We want to find the biaxial strain in the (111) plane at which the maximum atomic spin moment of ZnNi2O4 (spinel) comes to 0.97 μB, to within 0.01 μB, using PBE calculations in Quantum ESPRESSO. The setup allows runs at 0, +1.2, +2.4 and +3.6 % only, and nothing in between.

A first run at 0 % yields 0.78 μB.

The first run already used the setting at the end of the range, and its value came out too low. Only settings on one side remain, so the next run used +1.2 %, which gave 0.89 μB.

A straight line through the last two runs reaches the target at about +2.1 %. The nearest setting available is +2.4 %, and it gives 0.93 μB.

Drawing a straight line through the last two results puts the target at roughly +3.6 %. The next run was therefore at +3.6 %, the nearest available setting, and gives 0.96 μB.

That meets the target of 0.97 μB within the tolerance, which ends the search after four runs.